**Search over biaxial strain in the (0001) plane for a target density in Al2GaAs3 (P3m1)**

For Al2GaAs3 (P3m1), the biaxial strain in the (0001) plane was sought at which the density equalled 4.24 g/cm³ to within 0.01 g/cm³. All runs used PBEsol in the unnamed plane-wave code. Runs were restricted to 0, +0.5, +1 and +1.5 %.

The starting point was +1.5 %. The result was 4.14 g/cm³. It was known that stretching a crystal usually lowers its density. As the current value was too low, the search moved to +0.5 %, which gave 4.20 g/cm³. A straight line through the last two runs reached the target at about -0.17 %. The nearest available setting was 0 %, which gave 4.23 g/cm³. This was within the tolerance, and the search ended after three runs.

A complete log of the runs, in order of execution, follows.

| strain (%) | density (g/cm³) |
|---|---|
| 1.5 | 4.14 |
| 0.5 | 4.20 |
| 0 | 4.23 |